The question is at which biaxial strain in its plane the electron affinity of Sn3Se2S4 (single layer) reaches 5.203 eV, within 0.008 eV. I answered it with r2SCAN calculations in VASP 6.6.1. The settings available to me are 0, +0.75, +1.5 and +3 %, and nothing in between.

I started at 0 %. That gives 5.177 eV.

Since the first run already used a setting at the end of the range, there was nowhere to go but back. Its value had been too low. I moved to +0.75 %. That run gives 5.219 eV. No setting meets the tolerance. 0 % and +0.75 % are neighbours, and the target of 5.203 eV falls between their results. Both miss it by too much. The nearest is +0.75 % at 5.219 eV. Interpolating linearly, the target would be reached near +0.46 %.